Finding the strain along [111] under uniaxial stress that gives AlFe3 (Fm-3m) the wanted magnetocrystalline anisotropy energy

Here the target is a magnetocrystalline anisotropy energy of -0.025 meV/atom for AlFe3 (Fm-3m), within 0.002 meV/atom, and the quantity we vary is the strain along [111] under uniaxial stress. Calculations are done with PBEsol in the unnamed plane-wave code. Keep in mind that calculations are available only at -3.6, -2.4, -1.2 and 0 %, so the answer has to be one of these settings.

We start at 0 % and obtain 0.000 meV/atom. Result of the first run, at an extreme setting: too high. Settings on one side are therefore excluded, and -2.4 % is run next. It gives -0.024 meV/atom. The target is met within the tolerance, and the search is complete.